## Finding a crystal with a target minimum direct gap among crystals that contain nitrogen

Here the search is over 11 crystals that contain nitrogen for a minimum direct gap of 0.9 eV, allowing 0.2 eV. The calculations are done one at a time with HSE06@PBE in GPAW. All structures used here come from an earlier relaxation with LDA.

The mean atomic mass is already known for every candidate, as listed below.

| candidate | structure | mean atomic mass (u) |
|---|---|---|
| Cs2Cd3SN2 | P6/mmm | 82.89 |
| YAlGa2N4 | Pm | 38.92 |
| BN | wurtzite | 12.41 |
| KNa2BN2 | I4/mmm | 20.65 |
| HfSi4GeN8 | R3m | 33.97 |
| SiGe5N8 | I-4 | 35.95 |
| Li2TaSbN4 | C2/m | 46.58 |
| MgSiN2 | Pna2_1 | 20.10 |
| SiGeSnN4 | P2_1/m | 39.35 |
| KLi2BN2 | I4/mmm | 15.30 |
| MgGeN2 | Pna2_1 | 31.24 |

Among crystals that contain nitrogen, the earlier results show a trend: a higher mean atomic mass mostly comes with a smaller minimum direct gap. This tells us where to look.

First up is Li2TaSbN4, and its minimum direct gap is 2.2 eV. That is too high, so the next candidate should have a higher mean atomic mass: Cs2Cd3SN2, with 82.89 u. It gives 0.9 eV. That is within tolerance, so this crystal is the answer to the search.